### Density of Ge2SiN4 (R3m) as a function of biaxial strain in the (11-20) plane

At which biaxial strain in the (11-20) plane does the density of Ge2SiN4 (R3m) reach 5.53 g/cm³, within 0.02 g/cm³? Calculations with PET-OMAD-S in UPET are used to find out. Runs can be done only at 0, +1.5, +3 and +4.5 %, and at no other settings.

The search opens with a run at 0 %. The result is 5.80 g/cm³. So far the result is too high, and stretching a crystal usually lowers its density. That points to +3 %, and the run there gives 5.53 g/cm³. This is close enough to 5.53 g/cm³, and the search ends.